## Biaxial strain in the (001) plane as a means of setting the in-plane stress of Si2GeO6 (C222)

At which biaxial strain in the (001) plane does the in-plane stress of Si2GeO6 (C222) come to 3.3 GPa, to within 0.3 GPa? Calculations with MACE-MPA-0+D3(BJ) in MACE are used to answer this. Calculations are available only at the following settings: -3, -1.5, +1.5 and +3 %.

The initial setting is −1.5 %, and the corresponding result is −1.7 GPa. So far the result is too low. It is known that more stretching needs more tensile stress. The search therefore moves to +3 %, which yields 3.5 GPa.

This value meets the target of 3.3 GPa within the tolerance, which concludes the search. By interpolation between the results, the setting for exactly 3.3 GPa is estimated at about +2.83 %.